We want the biaxial strain in the (0001) plane at which Ti2AlNi2Sb (R3m) has a strain normal to the plane of -0.584 %. A deviation of up to 0.100 % is acceptable. The calculations use PBEsol in VASP. Runs are available only at -1.6, -0.8, +0.8 and +1.6 %.

The starting point is -1.6 %. There the value is 1.189 %.

At this point the value is too high. A known fact helps here: a crystal that is stretched in a plane usually gets thinner across it. It points the search toward +0.8 %. The value for +0.8 % is -0.548 %. That result is close enough to the target of -0.584 %. The search stops here.